### Screening crystals of space group P6/mmm for a target longitudinal speed of sound

We search 16 crystals of space group P6/mmm for a crystal whose longitudinal speed of sound is 7.2 km/s to within 0.3 km/s. Each candidate is calculated separately with PBEsol, using the unnamed code.

For all candidates, the mean atomic mass is known in advance:

```
candidate  mean atomic mass (u)
SrGa2Ir3                  134.0
TiB2                       23.2
Al2Mo                      50.0
GaRu3Ge2                   86.4
MgCu2                      50.5
SrGa2Au3                  136.3
CdRe3Ge2                  136.0
TiNbB4                     30.7
BaLi5                      28.7
SrPd5                     103.3
WO3                        58.0
SrGa2Pt3                  135.4
In2Ni3Sn                   87.4
ScNbB4                     30.2
LiPt5                     163.7
YGa2                       76.1
```

Earlier results for crystals of space group P6/mmm show that those with a higher mean atomic mass mostly have a lower longitudinal speed of sound, and we use this to guide the choice.

The search begins with SrPd5, for which the longitudinal speed of sound is 4.7 km/s. Because the last result is too low, the next choice is WO3, a crystal with a lower mean atomic mass (58.0 u). It gives 7.3 km/s. This matches the target of 7.2 km/s within the tolerance, so this crystal is the one we were looking for, found after two runs.